Search for a target elastic constant C11 among crystals that contain oxygen

Calculations with MACE-MPA-0 in MACE, made for one candidate at a time, are used to identify which of 11 crystals that contain oxygen has an elastic constant C11 of 219 GPa, within 9 GPa. For each candidate, the formation energy is known from earlier calculations and is given here.

| candidate | formation energy (eV/atom) |
|---|---|
| Na2TaBiO6 (P4/mmm) | −1.96 |
| Ba2HfRuO6 (P4/mmm) | −2.70 |
| Sc2AlBiO6 (R-3) | −2.82 |
| Bi2TeO6 (R-3) | −1.29 |
| Ba2HgB2O6 (R-3m) | −2.38 |
| AlInCu2O4 (P3m1) | −1.41 |
| HfSi2SnO8 (I-4) | −2.73 |
| Y2GaTlO6 (R3) | −2.48 |
| AlRuBi2O6 (R-3) | −1.61 |
| LiTiSnSbO6 (R3) | −2.10 |
| CaNbSO2 (P4/mmm) | −2.26 |

Guided by earlier results for crystals that contain oxygen, in which a higher formation energy mostly came with a lower elastic constant C11, the search picks its candidates accordingly. First in line is HfSi2SnO8. Its calculated elastic constant C11 is 413 GPa. This is too high, so a crystal with a higher formation energy comes next: Na2TaBiO6, whose formation energy is −1.96 eV/atom. It gives 312 GPa. A higher formation energy is needed after this high result, and AlInCu2O4, at −1.41 eV/atom, is calculated next, giving 154 GPa. According to a linear estimate from the last two results, the target corresponds to a formation energy of about −1.64 eV/atom. The nearest remaining candidate is AlRuBi2O6, at −1.61 eV/atom, which yields 203 GPa. The search ended without a match. Based on the results gathered and the rule that guided the search, the wanted crystal was expected to have a formation energy between −1.96 eV/atom and −1.61 eV/atom, yet none of the untried candidates fell within that range. The closest result was that of AlRuBi2O6, at 203 GPa.